We have 9 crystals that contain silicon. We want one with a band gap of 0.67 eV, give or take 0.10 eV. Each candidate is calculated in turn with PBEsol in ABINIT 10.8.3. The atomic positions and cells had already been relaxed with PBE.

We already know the mean atomic mass of every candidate. It is listed below:

<table>
<tr><th>candidate</th><th>mean atomic mass (u)</th></tr>
<tr><td>Hf2VMoSi4 (Pmmm)</td><td>77</td></tr>
<tr><td>Ti2SiO6 (C2)</td><td>24</td></tr>
<tr><td>NiSi3P4 (I-42m)</td><td>33</td></tr>
<tr><td>SnSiO4 (F-43m)</td><td>35</td></tr>
<tr><td>Si4GeC5 (Cm)</td><td>25</td></tr>
<tr><td>Li4SiGeTe6 (Cm)</td><td>75</td></tr>
<tr><td>Si3N4 (P6_3/m)</td><td>20</td></tr>
<tr><td>YbSi (Cmcm)</td><td>101</td></tr>
<tr><td>MgSiAs2 (I-42d)</td><td>51</td></tr>
</table>

The trend holds within crystals that contain silicon. Earlier results link a higher mean atomic mass to a smaller band gap in most cases. So the mean atomic mass guides the choice.

Starting with Si4GeC5, we obtain 1.31 eV.

The result is too high. SnSiO4 has a higher mean atomic mass, namely 35 u. It comes out at 2.75 eV.

This goes against the rule of thumb: SnSiO4 lies further from the target. The mean atomic mass alone does not decide the outcome. We go on. We are above the target. We pick a crystal with a higher mean atomic mass. That is Li4SiGeTe6, with 75 u, and it gives 0.71 eV.

This is the crystal we were looking for. Its result matches the target, 0.67 eV.